This entry records a search over pressure for TiNbAlRu (F-43m). The target is a mean nearest-neighbour distance of 2.717 Å, within 0.002 Å, and each run is a PBE calculation in Quantum ESPRESSO. The available runs cover 0, 2.5, 5, 7.5 and 10 GPa and nothing in between.

At 10 GPa the result is 2.695 Å.

At this point the value was too low, and it is known that pressure usually brings the atoms closer together. Following that, I tried 7.5 GPa, which gave 2.706 Å.

A linear estimate gives about 5.0 GPa. The nearest available setting is 5 GPa, and there the value is 2.718 Å.

This result meets the target within the tolerance, and three runs were enough.